### Finding the strain along [010] under uniaxial stress at which Mg3ZnO4 (Cmmm) reaches a target mean nearest-neighbour distance

For Mg3ZnO4 (Cmmm), the strain along [010] under uniaxial stress giving a mean nearest-neighbour distance of 2.122 Å within 0.002 Å is located with PBE calculations in VASP. The accessible settings are limited to -2.4, -1.6, -0.8 and 0 %.

We start at -2.4 %, which gives 2.081 Å.

The current value is too low, and stretching a crystal usually moves its atoms apart. Accordingly, -0.8 % is tried next and yields 2.111 Å.

A linear estimate from the last two runs puts the target at about -0.21 %. The nearest setting available is 0 %, which gives 2.122 Å.

This lies within tolerance, so the search stops after three runs.